## The band gap of MgSiN2 (Pna2_1) as a function of strain along [010] under uniaxial stress

The aim is to find the strain along [010] under uniaxial stress that brings the band gap of MgSiN2 (Pna2_1) to 5.177 eV, within 0.007 eV. Each run is an HSE03 calculation in VASP. Before these calculations, all structures were relaxed with PBEsol. For reference, the available settings are -1.2, 0, +1.2 and +2.4 %, and no others.

The search starts at 0 %, with a result of 5.266 eV. Since the result is too high and the direction is not yet known, the next run is at −1.2 %. It yields 5.311 eV. A straight line through the last two runs reaches the target at about +2.4 %. The nearest available setting is +2.4 %, which gives 5.174 eV. The result meets the target within the tolerance, which ends the search after three runs.

The following table gathers these runs in the sequence in which they were performed.

```
strain (%)  band gap (eV)
0                   5.266
−1.2                5.311
2.4                 5.174
```